Finding a chosen band gap in one of the crystals of space group Pmc2_1

Candidates: 8 crystals of space group Pmc2_1. Wanted: a band gap of 3.422 eV, tolerance 0.100 eV. The band gap is computed candidate by candidate with AM05 in SIESTA 5.4.2.

The mean nearest-neighbour distance of each candidate is known from earlier calculations. The table below lists them.

```
candidate,mean nearest-neighbour distance (Å)
MgZnO2,1.9769
CoCuSiGe,2.3063
TaInSeS,2.6000
AlBN2,1.6620
LiHS,1.7602
TaNbO5,1.8564
AlNi2As,2.3508
ZnGeN2,1.9132
```

The search relies on earlier results for crystals of space group Pmc2_1. In these, the band gap is mostly smaller where the mean nearest-neighbour distance is larger.

The first candidate is CoCuSiGe. Its band gap comes out as 0.000 eV. Too low. So the next pick has a smaller mean nearest-neighbour distance. AlBN2, with 1.6620 Å, gives 3.957 eV. Linear estimate: mean nearest-neighbour distance about 1.7491 Å. Closest left: LiHS, at 1.7602 Å. Value: 3.395 eV. LiHS meets the target with 3.395 eV. The search took three runs.